# Finding a crystal with the wanted elastic constant C13 among crystals that contain phosphorus

We search 10 crystals that contain phosphorus for one with an elastic constant C13 of 72.7 GPa, within 2.0 GPa, and calculate each candidate in turn with PET-OMAD-S in UPET.

We start from the volume per atom of each candidate, which earlier calculations provide. These values appear in the table below.

```
candidate         volume per atom (Å³)
Ga2InP3 (I-4m2)                  21.80
GaB2P3 (P3m1)                    14.08
Ca4P2O (I4/mmm)                  21.07
BaIr2P2 (I4/mmm)                 19.45
B3AsPN (P3m1)                    10.35
ZnBeGeSnP4 (I-4)                 19.59
AlGaSbP (P3m1)                   24.14
Zn6As3P (R-3m)                   19.37
Al3InP4 (R3m)                    21.62
MoP (WC type)                    14.07
```

Earlier results for crystals that contain phosphorus show that those with a larger volume per atom mostly have a lower elastic constant C13. We use this to guide the choice.

Our first calculation, for AlGaSbP, yields 32.1 GPa.

Too low, so we pick BaIr2P2, with a smaller volume per atom of 19.45 Å³, and get 54.0 GPa.

Fitting a straight line to the last two results gives about 15.45 Å³ for the volume per atom. The closest candidate left is GaB2P3 (14.08 Å³), which yields 72.0 GPa.

The search therefore ends with this crystal as the one we are looking for.